### Tuning the in-plane stress of ZrTiPb2O6 (R3m) by biaxial strain in the (0001) plane

Which biaxial strain in the (0001) plane gives ZrTiPb2O6 (R3m) an in-plane stress of 1.433 GPa, within 0.300 GPa? Runs with r2SCAN in VASP 6.6.1 settle it. Runs are possible only at the following settings: -1, -0.5, +0.5 and +1 %.

A run at +1 % yields 2.947 GPa.

+0.5 % comes next, because more stretching needs more tensile stress and the value so far is too high. It gives 1.498 GPa. The result lies within the tolerance, so no further run is needed.